A target transverse speed of sound among crystals that contain potassium

Calculations with MACE-MPA-0 in MACE are used to find which of 9 crystals that contain potassium reaches a transverse speed of sound of 1.2 km/s, within 0.1 km/s. We go through the candidates one by one.

Earlier calculations provide a useful starting point. The table lists the mean nearest-neighbour distance of every candidate.

```
candidate           mean nearest-neighbour distance (Å)
KHgSe (C2/m)                                       2.97
KLaSn2O6 (Fm-3m)                                   2.22
KLaNb2O6 (P4/mmm)                                  2.19
Rb3KSeS4 (R3m)                                     2.80
KCuO (P4/mmm)                                      2.18
K2Na2HCl3 (I4/mmm)                                 2.80
CsKFe4As4 (Cmmm)                                   2.57
K2NbRuO6 (Fm-3m)                                   2.15
K2TaNbO6 (Fm-3m)                                   2.18
```

We can make use of earlier results for crystals that contain potassium. In those, the mean nearest-neighbour distance and the transverse speed of sound mostly move in opposite directions, so a larger mean nearest-neighbour distance points to a lower transverse speed of sound.

The search opens with KCuO, whose transverse speed of sound turns out to be 2.4 km/s.

That is too high, so next we pick a crystal with a larger mean nearest-neighbour distance: Rb3KSeS4, at 2.80 Å. It gives 1.5 km/s.

We are above the target, so the next crystal should have a larger mean nearest-neighbour distance. KHgSe fits, with 2.97 Å, and gives 1.2 km/s.

That is close enough to 1.2 km/s, and the search ends with this crystal.